The target was a strain normal to the plane of 0.74 % for HfTi2V2N5 (R3m), within 0.10 %, reached by varying the biaxial strain in the (0001) plane. The calculations used PBE in VASP 6.6.1. Runs were possible only at -1.6, -0.8, +0.8 and +1.6 %.

The first run, at +0.8 %, gave -0.75 %. It is known that a crystal that is stretched in a plane usually gets thinner across it. Because the current value was too low, -0.8 % was chosen next. It gave 0.67 %. This was close enough to 0.74 % to end the search. In total it took two runs.